Search over share of Cu replaced by Ag for a chosen volume per atom of CuSn (NiAs type)

I search for the share of Cu replaced by Ag that gives CuSn (NiAs type) a volume per atom of 21.8 Å³ (tolerance 0.2 Å³), calculating with HSEsol in the unnamed plane-wave code. I can only run the calculations at 0, 33.3, 66.7, 83.3 and 100 %.

Run 1, at 33.3 %, gives 19.7 Å³.
Too low, and the direction is unknown after one run. Second run at 0 %: 18.2 Å³.
Drawing a straight line through the last two results, I expect the target near 80 %. I run the closest setting, 83.3 %, and get 21.7 Å³.
This is close enough to 21.8 Å³, and the search ends.